**Searching among films that contain antimony for a prescribed electron affinity**

Among 16 films that contain antimony, a crystal with an electron affinity of 3.65 eV within 0.04 eV is sought. The candidates are calculated one after another with HSE06+D3(BJ) in VASP 6.6.1. The crystal structures had previously been relaxed with PBEsol.

Earlier calculations provide the band gap for each candidate, as summarized below.

```
candidate,crystal structure,film,band gap (eV)
Al5Sb2P3(100),I-4m2,8.1 Å,1.28
Zn2Si2BiSb2As(11-20),–,"8 Å, Bi at the surface",0.58
AlGa2InSb4(11-20),P3m1,8.8 Å,1.52
Al4GaSb5(100),Imm2,8.7 Å,1.27
AlB2Sb2As(11-20),P3m1,7.6 Å,1.07
Al2In3SbAs4(010),Cm,4.3 Å,2.25
Ga3InSbAs3(010),Cm,10.4 Å,1.26
Zn2Si2Sb2AsP(11-20),–,"8 Å, P at the surface",0.93
GaInSbP(11-20),R3m,8.5 Å,1.58
In3Sb2P(010),Imm2,6.7 Å,0.89
AlSb(110),zinc blende,8.7 Å,1.32
GaInSb2(100),Pmn2_1,4.4 Å,1.92
Al2Ga3Sb5(100),Imm2,8.7 Å,1.21
In2B2SbP3(11-20),–,"7 Å, Sb at the surface",0.99
InSb(10-10),wurtzite,8.0 Å,1.27
AlGaSbP(11-20),P3m1,6.1 Å,1.03
```

In earlier results for films that contain antimony, crystals with a larger band gap were mostly found to have a smaller electron affinity, and this was taken into account in choosing the next candidate.

1. Calculation of AlGa2InSb4(11-20) as the first candidate yields 3.70 eV.
2. The result lies above the target. Accordingly, GaInSbP(11-20), whose band gap of 1.58 eV is larger, is calculated next and gives 3.66 eV.

The target of 3.65 eV is reached within the tolerance, and the search was completed after two runs with this crystal.